### Finding the pressure at which CsPbI3 (cubic perovskite) reaches a set band gap

The task is to find the pressure at which CsPbI3 (cubic perovskite) has a band gap of 2.05 eV, within 0.03 eV. The runs use B3LYP in VASP. The crystal structures were relaxed beforehand with another method, PBEsol. The setting must be one of 0, 1, 2 and 4 GPa, as no other runs are possible.

To begin, 0 GPa is tried, giving 2.37 eV.

Result of the first run: too high, at an extreme setting. That leaves the settings on one side only. Next: 2 GPa, which gives 2.05 eV.

This is within the tolerance, so the search ends here.